The task was to find the biaxial strain in the (0001) plane at which the volume per atom of Si2Ge7Sn (R3m) reached 24.63 Å³, within 0.08 Å³. This was answered with calculations using PBE in VASP. Calculations were possible only at -2, -1, 0, +1 and +2 %, so the search was restricted to these settings.

At -2 %, the first calculation gave 23.52 Å³.

Because stretching a crystal usually gives it more volume, a value that was too low pointed towards -1 %. The run at -1 % gave 23.88 Å³.

The last two runs, joined by a straight line, pointed to about +1.1 %. The next run was therefore made at +1 %, the nearest available setting, and gave 24.65 Å³.

With this result inside the tolerance, the search was complete after three runs.